For ZrNi (Cmcm), the thickness of a film with (001) faces is varied until the density of states near the Fermi level equals 0.983 states/eV per atom within 0.006 states/eV per atom. Each run is an r2SCAN calculation in VASP. The crystal structures were relaxed beforehand with a different method, PBEsol. The accessible settings are limited to 4, 6, 8 and 10 Å.

The first run, at 6 Å, gives 0.970 states/eV per atom. Too low. To establish the direction, the next run is at 4 Å, which gives 0.986 states/eV per atom. The target of 0.983 states/eV per atom is met within tolerance, and the search stops here.